At which strain along [110] under uniaxial stress does the volume per atom of PbSe (rock salt) reach 29.74 Å³, within 0.01 Å³? I answer this question with calculations using PET-MAD-S 1.6 in UPET. The available data are limited to the settings -1.6, -0.8, 0, +0.8 and +1.6 %.

The first run, at 0 %, gives 29.61 Å³.

The search has so far produced a value that is too low. As stretching a crystal usually gives it more volume, the setting to try next is +1.6 %. Its result is 29.74 Å³.

The result falls within the tolerance, and two runs were enough to reach it.